Objective: the pressure at which SrHfP2 (R-3m) has a maximum zone-centre phonon frequency without LO shift of 332.79 cm⁻¹, to within 0.40 cm⁻¹. Method: PBEsol as implemented in GPAW. Calculations are available only at the following settings: 0, 0.5, 1, 1.5 and 2 GPa.

The first setting, 0 GPa, yields 328.71 cm⁻¹.

An extreme setting was tried first. Its result was too low, which leaves only the settings on one side of it. Of these, 1 GPa is run next and gives 332.94 cm⁻¹.

This lies within the tolerance, and the search ends.